For 8 crystals of space group I4/mmm, the question is which one has an elastic constant C11 of 167.62 GPa, give or take 7.00 GPa. The elastic constant C11 of each candidate is calculated in turn with SevenNet-l3i5 in SevenNet.

Earlier calculations give the volume per atom for every candidate, as listed here.

| candidate | volume per atom (Å³) |
|---|---|
| Sc2TeO2 | 17.2 |
| CoIrRu2 | 13.4 |
| Y2ScAlN4 | 12.8 |
| PtRhIr2 | 14.8 |
| PtRhRu2 | 14.5 |
| Ni2IrSi6 | 14.1 |
| AlPd7 | 15.2 |
| Zr2HfCN2 | 12.4 |

Guided by earlier results for crystals of space group I4/mmm, the search assumes that a larger volume per atom mostly means a lower elastic constant C11. The first candidate is AlPd7, and its elastic constant C11 comes out as 207.46 GPa. The result exceeds the target. Moving to a larger volume per atom, the next candidate is Sc2TeO2 (17.2 Å³), which gives 163.85 GPa. That makes it the crystal sought, and the search stops after two runs.